To find the share of Se replaced by S at which MgSe (NiAs type) has a maximum zone-centre vibration frequency of 413.7 cm⁻¹, within 1.0 cm⁻¹, a series of r2SCAN calculations was run in the unnamed plane-wave code. Runs can be performed at 0, 16.7, 66.7, 83.3 and 100 %, and at no settings in between.

The search begins at 66.7 %, with a result of 402.7 cm⁻¹. As the result is too low and the direction of change is not yet known, we try 16.7 % next and obtain 381.3 cm⁻¹.

A linear estimate from the last two results places the target near 92 %, so the next run is at 100 %, the closest available setting. It yields 416.5 cm⁻¹. The target lies between the results at 66.7 % and 100 %, so the next run is at 83.3 %, between the two. It gives 409.8 cm⁻¹. Both neighbouring settings, 83.3 % and 100 %, miss the tolerance, although the target of 413.7 cm⁻¹ lies between their results. The search therefore reports 100 % as the closest, with 416.5 cm⁻¹. Interpolating linearly between the two results gives an estimate of about 93 %.